The search concerns which of 13 crystals of space group Pmm2 has a mean nearest-neighbour distance of 2.382 Å to within 0.020 Å. Candidates are evaluated one by one using r2SCAN in GPAW. The candidates are listed below together with their known mean atomic masses.

```
candidate    mean atomic mass (u)
GaInBiAs                    117.1
SiGe                         50.4
MgMnTeSe                     71.5
TiCu6W                       76.6
Al3AsP2                      36.3
TaWMo2P4                     85.1
ZnPbSeS                      95.9
Al4As3P                      45.5
Ag12Sn3Sb                   110.8
TaNbN2                       75.5
TaNb3Bi2As2                 128.4
ZrTiMo2Si4                   55.4
HfTa2MoC4                    85.5
```

Candidates are selected on the basis that, for crystals of space group Pmm2, earlier results mostly link a higher mean atomic mass with a larger mean nearest-neighbour distance.

For MgMnTeSe, chosen as the starting candidate, the mean nearest-neighbour distance is found to be 2.622 Å. The result lies above the target, and the next candidate is therefore Al4As3P, whose mean atomic mass is lower at 45.5 u. A value of 2.420 Å is obtained. From a straight line through the two most recent results, a mean atomic mass of about 40.6 u is expected to meet the target. Al3AsP2 (36.3 u) comes closest among those left and gives 2.389 Å. This crystal is therefore the one sought, and the search was ended after three runs.